The task is to find, among 12 crystals that contain indium, one whose density is 10.399 g/cm³, within 0.200 g/cm³. I calculate candidates one by one with r2SCAN in VASP. For each candidate, the mean atomic mass is already known. The table gives it.

```
candidate      structure  mean atomic mass (u)
Al3InN4             Amm2                 31.47
Al2In3Sb5             C2                100.72
InB4Sb4P             I-4                 67.61
In2Ag9Sn           P-3m1                109.93
ZnIn2TeSe3            Cm                 94.22
InCuGe2O6             R3                 41.96
InCuAu      half-Heusler                125.11
InAg2Au            P-6m2                131.88
YScIn2N4              Cm                 52.44
Al2In4SbP5            Cm                 65.82
Ga2InSbP2           P3m1                 73.00
In3SbAsP              Pm                 95.35
```

Among crystals that contain indium, a higher mean atomic mass mostly goes with a higher density, according to earlier results. That guides which candidate I try.

1. For InB4Sb4P, the first candidate, the density comes out at 5.867 g/cm³.
2. The value is too low. Next is InCuAu, with a higher mean atomic mass of 125.11 u, and it gives 10.382 g/cm³.

That is within the tolerance, so this is the crystal the search was for.